The shear strain between [010] and [001] at which the minimum direct gap of BaSrZr2O6 (Amm2) reaches 3.527 eV, within 0.008 eV, is sought. It is determined by calculations with PBEsol in Quantum ESPRESSO 7.5. No settings other than 0, +1.5, +3 and +4.5 % are available for runs.

A first calculation is made at 0 %, with the result 3.507 eV. The first run was made at an extreme of the available settings, and the value obtained was too low. Only the settings on one side therefore remain, and +1.5 % is taken next. It gives 3.526 eV. With this result inside the tolerance, the search is complete after two runs.